This section searches 13 films that contain nitrogen for one with a band gap of 1.29 eV, within 0.10 eV, calculating one candidate at a time with LDA in GPAW. Listed below is the mean nearest-neighbour distance for each candidate, as found in earlier calculations.

```
candidate        crystal structure                     film  mean nearest-neighbour distance (Å)
B6AsP2N3(10-10)               P31m                    8.7 Å                                 1.62
ZrN(10-10)               NiAs type                    8.2 Å                                 2.20
ZnGeN2(100)                 Pna2_1                   13.5 Å                                 1.85
La2Y3N5(001)                     –  12 Å, La at the surface                                 2.36
ZrTiN2(110)                 P4/mmm                    8.8 Å                                 2.08
SiGeN2O(010)                    Cc                   11.2 Å                                 1.69
Y3Sc2N5(001)                     –  12 Å, Sc at the surface                                 2.22
HfTiN2(11-20)                P-6m2                    6.0 Å                                 2.02
AlN(10-10)                wurtzite                    5.4 Å                                 1.79
Al2PN(11-20)                  P3m1                    5.2 Å                                 1.95
AlInSbN(11-20)                 R3m                    5.8 Å                                 2.09
NaCNO(11-20)                   R3m                    6.9 Å                                 1.47
SrHfN2(11-20)                 R-3m                    4.9 Å                                 2.23
```

Earlier results for films that contain nitrogen show that those with a larger mean nearest-neighbour distance mostly have a smaller band gap. This guides the choice of candidates.

1. The first candidate is NaCNO(11-20), with a band gap of 4.56 eV.
2. This is too high, so a crystal with a larger mean nearest-neighbour distance comes next: ZrTiN2(110), whose mean nearest-neighbour distance is 2.08 Å. It gives 0.00 eV.
3. From a linear estimate through the last two results, the target lies near a mean nearest-neighbour distance of 1.91 Å. The closest remaining candidate is Al2PN(11-20), at 1.95 Å, which gives 1.36 eV.

The target of 1.29 eV is met within the tolerance by this crystal, and no further candidates are needed.